We seek the biaxial strain in the (0001) plane at which Ga3InTeSe3 (P3m1) has an effective hole mass of 0.17 mₑ, to within 0.01 mₑ. The answer comes from PBE+D3(BJ) calculations run in GPAW. Runs can be carried out at -2.4, -1.6, -0.8 and 0 %, and at no other setting.

At 0 %, the first calculation gives 0.14 mₑ. The first run used an extreme setting, and its value was too low. Only settings on one side therefore remain. The next run uses -1.6 %. It gives 0.23 mₑ. Drawing a straight line through the two latest points places the target near -0.53 %. The run is made at -0.8 %, the nearest available setting, and gives 0.17 mₑ. With this value the target is reached within the tolerance. The search is complete.

The following table summarizes every run in chronological order.

| strain (%) | hole mass (mₑ) |
|---|---|
| 0 | 0.14 |
| -1.6 | 0.23 |
| -0.8 | 0.17 |